## Determination of the pressure that gave BaZrAg2Te4 (Cmm2) the wanted band gap

For BaZrAg2Te4 (Cmm2), the pressure was sought at which the band gap equalled 1.185 eV to within 0.040 eV. All runs used PBE in VASP. Runs were restricted to 0, 1, 2 and 4 GPa.

The first run, at 0 GPa, gave 1.301 eV.

Since the first run was already at the limit of the range and gave too high a value, the remaining settings all lay in one direction. 2 GPa was selected next. Result: 0.969 eV.

A straight-line estimate through the last two results gave roughly 0.7 GPa. Rounded to the nearest available setting, 1 GPa, this yielded 1.118 eV.

No setting met the tolerance. The target of 1.185 eV lay between the results for the neighbouring settings 0 GPa and 1 GPa, but neither result was close enough. The closest was 1 GPa, with 1.118 eV. Linear interpolation between the two put the target at about 0.6 GPa.